The search covers 10 films with (100) faces. Its aim is an ionisation energy of 7.036 eV, within 0.080 eV. Each step is one calculation with PBE+D4 in VASP 6.6.1. The crystal structures had been relaxed beforehand with PBE.

The following table shows the band gap for each candidate. The values come from earlier calculations.

| candidate | crystal structure | film | band gap (eV) |
|---|---|---|---|
| In2Se3(100) | Imm2 | 6.2 Å | 1.4 |
| InHO2(100) | Pmn2_1 | 6.7 Å | 1.6 |
| KAlHF3(100) | – | 7 Å, H at the surface | 5.6 |
| KAlClF3(100) | – | 7 Å, Cl at the surface | 5.1 |
| MgSiO3(100) | C2/m | 12.6 Å | 4.4 |
| KAlF4(100) | – | 7 Å, F at the surface | 6.4 |
| Zn2CdSeS2(100) | Imm2 | 8.0 Å | 1.9 |
| Mg5TeSe3S(100) | Imm2 | 8.6 Å | 2.0 |
| CaMgH4(100) | P2_1/m | 5.8 Å | 2.8 |
| Al2O3(100) | C2/m | 11.6 Å | 4.3 |

Earlier results for films with (100) faces show a trend. Those with a larger band gap mostly have a higher ionisation energy. This guides the choice of candidate.

1. First, KAlClF3(100) is calculated. It gives 7.786 eV.
2. This is above the target. The next candidate should have a smaller band gap. The choice is Al2O3(100) (4.3 eV), which gives 6.930 eV.
3. The linear estimate from the last two results is a band gap of roughly 4.4 eV. MgSiO3(100), with 4.4 eV, is the closest of those left, and its result is 7.699 eV.

No match was found. For the wanted crystal, the band gap should lie between 4.3 eV and 4.4 eV. This follows from the results so far and from the rule that guided the search. No candidate left untried falls between these values. The result nearest to this range was that of Al2O3(100), at 6.930 eV.